Among 8 zinc vacancies in crystals that contain sulfur, we seek one whose defect formation energy is 3.26 eV within 0.02 eV, calculating candidates one by one with PBEsol in the unnamed plane-wave code. Previous calculations provide the outward shift of the neighbours for all of the candidates. These values are given below.

```
candidate   crystal structure                                               defect  mean outward shift of neighbours (Å)
Zn5Te2S3                   C2           Zn vacancy (site 3 of 3), cell of 39 atoms                                 -0.26
ZnCuS2                  P-4m2                         Zn vacancy, cell of 31 atoms                                 -0.11
Zn2Cd3TeS4              I-4m2                         Zn vacancy, cell of 29 atoms                                  0.03
Zn2SeS                    R3m  Zn vacancy (next to 1 S and 3 Se), cell of 27 atoms                                 -0.18
Zn6TeSeS4                P3m1           Zn vacancy (site 3 of 6), cell of 35 atoms                                 -0.05
ZnHgSeS                  P3m1  Zn vacancy (next to 3 S and 1 Se), cell of 31 atoms                                 -0.01
Mg3Zn3SeS5               P3m1           Zn vacancy (site 2 of 3), cell of 47 atoms                                  0.06
Zn3TeSeS                 P3m1  Zn vacancy (next to 1 S and 3 Se), cell of 35 atoms                                 -0.10
```

In earlier results for zinc vacancies in crystals that contain sulfur, the outward shifts of the neighbours and defect formation energies have mostly risen together, a larger outward shift of the neighbours usually meaning a higher defect formation energy. The selection follows this pattern. Starting with the Zn vacancy in Zn5Te2S3, one obtains a defect formation energy of 2.50 eV. As the result falls short of the target, the next candidate should have a larger outward shift of the neighbours. The Zn vacancy in ZnCuS2, with -0.11 Å, yields 3.25 eV. The target of 3.26 eV is matched to within the tolerance, and the search among the crystals stops here.